### Searching crystals that contain germanium for a wanted effective hole mass

Our aim was to find a candidate among 8 crystals that contain germanium with an effective hole mass within 0.08 mₑ of 2.28 mₑ. The calculations were done one crystal at a time in Quantum ESPRESSO with PBEsol.

We start from the band gaps of the candidates, which were calculated before:

| candidate | band gap (eV) |
|---|---|
| Si6GeC7 (R3m) | 1.43 |
| Li2ZnGeTe2Se2 (P1) | 1.27 |
| GeF2 (Pnma) | 3.72 |
| Al2GeSnO6 (R3) | 1.41 |
| CsRbGe2Cl6 (P4/mmm) | 0.53 |
| MgIn2GeN4 (I-4) | 0.88 |
| MgGeN2 (Pna2_1) | 2.76 |
| ZrSi2GeO8 (Imm2) | 2.69 |

Our choice was guided by earlier results for crystals that contain germanium, where those with a larger band gap mostly also have a larger effective hole mass.

For CsRbGe2Cl6, our first candidate, we get an effective hole mass of 0.06 mₑ. That falls short of the target. Moving to a larger band gap, we tried GeF2 at 3.72 eV, which gives 2.77 mₑ. Drawing a straight line through the two latest results, we expect the target near a band gap of 3.14 eV. The closest remaining candidate is MgGeN2 at 2.76 eV, which gives 0.57 mₑ. We made three runs in total and did not find the crystal we were after. From what we have seen so far, and following the rule that guided the search, its band gap should be somewhere between 2.76 eV and 3.72 eV. Unfortunately, no candidate we have not tried yet lies between those two values. The best we managed was 2.77 mₑ, for GeF2.